This search looks for the biaxial strain in the (001) plane that brings the density of HfIr3 (Cu3Au type) to 20.704 g/cm³ (tolerance 0.040 g/cm³). Calculations use r2SCAN in the unnamed plane-wave code. The available settings are limited to -1.2, 0, +1.2 and +2.4 %, and the answer must be sought among these.

We started at +2.4 % and got 19.978 g/cm³. The value so far is too low. Since stretching a crystal usually lowers its density, the next run uses +1.2 %, which gives 20.225 g/cm³. Going by a linear estimate, about -1.1 %. The nearest setting is -1.2 %, giving 20.717 g/cm³. That is within the tolerance, so the search stops here after three runs.

The table below collects the runs above, oldest first.

| strain (%) | density (g/cm³) |
|---|---|
| 2.4 | 19.978 |
| 1.2 | 20.225 |
| -1.2 | 20.717 |